### Which of the crystals that contain selenium has the wanted Debye temperature

Problem: which of 8 crystals that contain selenium has a Debye temperature of 216.02 K, to within 3.00 K? We calculate the Debye temperature with PET-OMAD-S in UPET 0.3.1, one candidate at a time.

Below is the mean atomic mass of each candidate, known before the search starts.

```
candidate           mean atomic mass (u)
Cd3SnSe4 (P4/mmm)                  96.48
Mg4TeSe3 (Cm)                      57.72
MgPb3Se4 (Pm-3m)                  120.22
FeSe2 (Pnnm)                       71.26
ZnHgSe2 (P3m1)                    105.98
SrPb3Se4 (Pm-3m)                  128.14
ZnSe (zinc blende)                 72.18
Pb4Se3S (Pm-3m)                   137.22
```

Among crystals that contain selenium, a higher mean atomic mass has so far mostly gone with a lower Debye temperature. This guides the choice of the next candidate. The first calculation, for ZnSe, gives 269.50 K. The value exceeds the target. Next is Cd3SnSe4, with a higher mean atomic mass, namely 96.48 u. The calculation gives 232.79 K. Drawing a straight line through the last two results, we expect the target at a mean atomic mass of roughly 107.58 u. We take ZnHgSe2 (105.98 u) and obtain 188.95 K. So the search finds nothing. Taken together, the results and the search rule say the mean atomic mass of the wanted crystal should lie between 96.48 u and 105.98 u. When we check the candidates still left, none lies in that range. For the record, the best result was 232.79 K, for Cd3SnSe4.